Among 15 point defects in crystals that contain molybdenum, a crystal with a change in volume per atom of 4.123 %, within 0.200 %, is sought. Candidates are calculated one after the other with r2SCAN+D3(BJ) in VASP 6.6.1. The following table lists the distance to the site's neighbours of the candidates, taken from earlier calculations.

\begin{tabular}{lrrr}
\hline
candidate & crystal structure & defect & mean distance to neighbours (Å) \\
\hline
W3MoSe4S4 & Pm & P-doped, cell of 24 atoms & 2.404 \\
NbMo3Se8 & P-6m2 & As-doped, cell of 36 atoms & 2.528 \\
W2Mo2Se7S & Pm & P-doped, cell of 24 atoms & 2.390 \\
Nb2WMoS8 & Pmm2 & 25\% Bi & 2.650 \\
TiTaMo2S8 & Pmm2 & As-doped, cell of 48 atoms & 2.666 \\
TaMoS4 & Pmmn & As-doped, cell of 24 atoms & 2.579 \\
WMoS4 & P-6m2 & In-doped, cell of 24 atoms & 2.537 \\
WMo3Se2S6 & Cm & Bi-doped, cell of 24 atoms & 2.654 \\
Mo2TeSe2S & P3m1 & P-doped, cell of 36 atoms & 2.432 \\
ReW2MoSe8 & Pmm2 & Cl-doped, cell of 24 atoms & 2.503 \\
TaMo3Se8 & P-6m2 & 3.12\% Bi & 2.878 \\
TiMo3Te8 & Pm & 6.25\% Bi & 2.904 \\
MoTeS & Cm & 12.5\% Bi & 2.920 \\
WMoSeS3 & P3m1 & V-doped, cell of 24 atoms & 2.362 \\
WMoTe2Se2 & P3m1 & I-doped, cell of 36 atoms & 2.762 \\
\hline
\end{tabular}

For point defects in crystals that contain molybdenum, it is known from earlier results that a larger distance to the site's neighbours mostly goes with a larger change in volume per atom. Candidates are chosen with this in mind.

1. A first calculation was made for As-doped TaMoS4, giving 0.474 %.
2. To bring the result up, a candidate with a larger distance to the site's neighbours is needed. The next calculation is for TaMo3Se8 with 3.12% Bi, with a distance to the site's neighbours of 2.878 Å, and gives 0.708 %.
3. The value is too low. The search moves to a larger distance to the site's neighbours. For MoTeS with 12.5% Bi, with 2.920 Å, the result is 4.051 %.

This crystal is therefore taken to be the one sought, and the search is concluded after three runs.